We search 10 crystals that contain sodium for an effective hole mass of 1.32 mₑ, within 0.08 mₑ, with one PBE calculation in Quantum ESPRESSO per candidate. Prior to these calculations, the structures were relaxed with PBEsol. From earlier calculations, the candidates have the following band gaps.

| candidate | structure | band gap (eV) |
|---|---|---|
| Na3PSe2S2 | P2_1 | 1.502 |
| NaLiAl2O4 | C222_1 | 4.203 |
| NaAg3I4 | P-43m | 1.812 |
| NaLiAl2S4 | C222_1 | 3.549 |
| NaLiAl2Se4 | C222_1 | 2.621 |
| Na2IBrO6 | P2_1 | 3.942 |
| RbNaLi2Se4 | P-6m2 | 0.667 |
| NaLiSe2 | P6_3/mmc | 0.389 |
| NaLiS2 | P3m1 | 1.193 |
| Na4IBr3O12 | R3 | 4.202 |

For crystals that contain sodium, earlier results indicate that the effective hole mass is mostly larger where the band gap is larger. This guides the choice.

NaLiSe2 comes first and gives 0.66 mₑ. The value falls short of the target, so NaLiS2, with a larger band gap of 1.193 eV, comes next and gives 1.35 mₑ. This crystal matches the target of 1.32 mₑ within tolerance and is the one sought, found after two runs.